Matching a desired maximum atomic spin moment within crystals of space group Cm that contain ruthenium

From a pool of 14 crystals of space group Cm that contain ruthenium, one candidate at a time is calculated with PBEsol in VASP, with the goal of finding a maximum atomic spin moment of 1.355 μB to within 0.100 μB. For each candidate, the mean nearest-neighbour distance is already available from earlier calculations and is reported below.

| candidate | mean nearest-neighbour distance (Å) |
|---|---|
| CoNiRu | 2.48 |
| CoRu | 2.50 |
| FeRuSb2O6 | 1.98 |
| Co4Ni2Ru | 2.43 |
| Ti2FeRuO6 | 1.86 |
| LaTi2RuO6 | 2.00 |
| CoNi2RhRu | 2.50 |
| FeCo3Ni6Ru2 | 2.46 |
| CoNiRu2 | 2.52 |
| Co2NiRu | 2.47 |
| NbV2RuO8 | 1.84 |
| FeRuBi2O6 | 2.02 |
| Fe2Co3Ni6Ru | 2.45 |
| Co2NiRhRu | 2.49 |

Among crystals of space group Cm that contain ruthenium, previous calculations show that a larger mean nearest-neighbour distance generally accompanies a smaller maximum atomic spin moment. The selection is informed by this correlation. The search starts with LaTi2RuO6, yielding 2.557 μB. With the value too high, a larger mean nearest-neighbour distance is sought, and Co4Ni2Ru (2.43 Å) is selected. It returns 1.581 μB. Since the result lies above the target, the next candidate should have a larger mean nearest-neighbour distance. The choice is Co2NiRhRu (2.49 Å), giving 1.165 μB. From a linear estimate through the last two points, the target should lie at a mean nearest-neighbour distance of approximately 2.46 Å. We therefore calculate FeCo3Ni6Ru2 (2.46 Å), the nearest remaining candidate, obtaining 2.239 μB. The result is above the target, so CoNiRu, with a larger mean nearest-neighbour distance of 2.48 Å, is calculated next and gives 1.380 μB. The result for CoNiRu, 1.380 μB, meets the target, completing the search after five runs.